This search aimed to find the pressure that brings the change in volume per atom of GaIn2SeS3 (P3m1) to -3.586 %, within 0.400 %. All runs used PBE+D3(BJ) in VASP. Only the settings 1.5, 3, 4.5 and 6 GPa were available for the runs.

The first run, at 3 GPa, gave -6.541 %.

Because the value was too low and one run gave no direction, we made a second run at 6 GPa. It came out at -10.880 %.

The last two runs, joined by a straight line, pointed to about 1.0 GPa. The next run was at 1.5 GPa, the nearest available setting, and gave -3.769 %.

This was close enough to -3.586 %, which ended the search after three runs.